# Surface energy of YAl2N3 (P-3m1) as a function of thickness of a film with (10-10) faces

At which thickness of a film with (10-10) faces does the surface energy of YAl2N3 (P-3m1) reach 1.9 J/m², within 0.1 J/m²? PBE calculations in VASP 6.6.1 are used to find out. Only 5.4, 8.1, 10.8 and 13.4 Å can be used as settings for the runs.

The search begins at 5.4 Å, with a result of 2.6 J/m². Since the first run, at the extreme setting, came out too high, the search can only move in one direction. 10.8 Å comes next and gives 2.4 J/m². The last step helped but fell short. The run at 13.4 Å, further along, gives 1.9 J/m². The tolerance is met, and the search concludes.